**Target density for In5Sb3P2 (Imm2), varying the share of In replaced by Ga**

Target: a density of 5.190 g/cm³ for In5Sb3P2 (Imm2), within 0.010 g/cm³, to be reached by adjusting the share of In replaced by Ga. Runs use PBEsol in VASP 6.6.1. Possible settings: 0, 20, 60, 80 and 100 % only.

Starting at 20 %: 5.397 g/cm³. Too high, with no direction known from one run. Second run at 0 %: 5.431 g/cm³. Reversing direction, the run at 80 % gives 5.249 g/cm³. The step helped but fell short. Continuing to 100 % gives 5.192 g/cm³. That meets the target of 5.190 g/cm³: 100 % gives 5.192 g/cm³.